At which biaxial strain in the (001) plane does the volume per atom of Hf2NiRu (P4/mmm) come to 16.52 Å³, within 0.02 Å³? This is determined here with PBE calculations carried out in SIESTA. Runs can be carried out only at -1, 0, +1 and +2 %, so the answer has to be found among these settings.

The first calculation, at 0 %, gives 16.69 Å³.

Stretching a crystal usually gives it more volume, as is known from physics. With the current value too high, this fixes the side on which the next setting lies, and −1 % was therefore run. Its result was 16.52 Å³.

This is within the tolerance, and the search ends here after two runs.